This section looks for the share of Te replaced by S that gives VMo3Te8 (Pm) a lattice parameter b of 3.56 Å, allowing a tolerance of 0.02 Å. The calculations were carried out with rVV10 in the unnamed code. The calculations were limited to the settings 0, 37.5, 50, 75 and 100 %. Any answer therefore refers to one of these values rather than to a point in between.

At 75 %, the first calculation gives 3.27 Å. This is too low. One result is not enough to tell which way to move, so a second run was done at 50 %, and it gives 3.32 Å. The change was in the right direction but too small, so a run was made further along at 0 %, giving 3.56 Å. This is close enough to 3.56 Å to meet the tolerance, and so the search ended.